Tuning the ionisation energy of GaAs (wurtzite) through the thickness of a film with (10-10) faces

I looked for the thickness of a film with (10-10) faces at which GaAs (wurtzite) has an ionisation energy of 4.93 eV, within 0.02 eV. The runs used PBE in VASP 6.6.1. I didn't relax the structures with the method used here. They had been relaxed with PBEsol beforehand. We can only run it at 3.5, 6.9, 10.4 and 13.9 Å.

The starting point was 3.5 Å, which gave 5.23 eV. The first run used a setting at one end of the range, and its value was too high. So only settings on one side are left. Next I tried 6.9 Å. It gives 4.93 eV. This lies within the tolerance of the target. The search took two runs.